Among 9 crystals of two elements, a crystal with an effective hole mass of 1.40 mₑ, within 0.05 mₑ, is sought. Candidates are calculated one after another with MS2, using GPAW 26.7.0. Prior to these calculations, the structures had been relaxed with PBEsol.

The following table gives, for each candidate, the band gap taken from earlier calculations.

| candidate | structure | band gap (eV) |
|---|---|---|
| Li3Bi | Fm-3m | 0.4 |
| K3Bi | Fm-3m | 0.5 |
| MnS | R-3m | 1.2 |
| InBr | Cmcm | 0.7 |
| Cu2O | Pn-3m | 0.7 |
| SnO2 | rutile | 1.4 |
| CeO2 | fluorite | 2.2 |
| InCl | Cmcm | 0.8 |
| InI | Cmcm | 0.9 |

For crystals of two elements, the effective hole mass is mostly larger where the band gap is larger, according to earlier results. This relation informs the selection.

The search starts with MnS, for which the calculation gives 0.31 mₑ.

To bring the result up, a candidate with a larger band gap is needed. The next calculation is for CeO2, with a band gap of 2.2 eV, and gives 1.37 mₑ.

The crystal thus meets the target of 1.40 mₑ, and the search concludes.